We search 13 crystals that contain oxygen for an effective electron mass of 0.53 mₑ, allowing 0.03 mₑ. The candidates are calculated one after another with vdW-DF-C09, using SIESTA. All crystal structures had first been relaxed with PBEsol, and the calculations start from these.

From earlier calculations we know the band gap of each candidate. These values are collected below.

```
candidate           structure  band gap (eV)
HfGeO4                  P-4m2          1.068
CaPbSb4O12              P-31m          2.447
Sr2ZrHfO6                I4/m          3.838
HfSiO4                  P-4m2          2.263
ScBiO3                    R3c          3.059
Li2H6SeSO10                P1          4.011
CsNaTa2O6                Amm2          2.193
AlGaCu2O4                P312          1.502
GaInO3                     Cm          1.376
YTaSiGeO8                 I-4          3.398
SnPbO3       cubic perovskite          1.058
CdPbSb4O12              P-31m          1.764
LaLuMgO4                 I4mm          2.908
```

Among crystals that contain oxygen, a larger band gap mostly goes with a larger effective electron mass, according to earlier results. We use this to choose the next candidate. For the first candidate, YTaSiGeO8, the calculation gives 1.85 mₑ. To bring the value down, we pick a crystal whose band gap is smaller: HfGeO4, at 1.068 eV. The result is 0.25 mₑ. A linear estimate based on the last two results points to a band gap of about 1.476 eV. We take AlGaCu2O4, whose band gap of 1.502 eV is closest among those left, and get 0.53 mₑ. Since this result lies within the tolerance, this crystal is the one sought.